# Finding the pressure that gives MnZn3Te3Se (Amm2) a target mean nearest-neighbour distance

Calculations with PET-OMat-S in UPET are used to find out at which pressure the mean nearest-neighbour distance of MnZn3Te3Se (Amm2) equals 2.53 Å, to within 0.01 Å. Calculations are possible at 0, 1, 2 and 4 GPa. Settings in between these values are not covered.

Starting at 0 GPa, the calculation returns 2.59 Å. Because pressure usually brings the atoms closer together, and the value so far is too high, the workflow moves to 2 GPa. This run gives 2.56 Å. A straight line through the last two runs reaches the target at about 4.0 GPa. The nearest available setting is 4 GPa, which gives 2.53 Å. That is close enough to the target of 2.53 Å, and the search stops after three runs.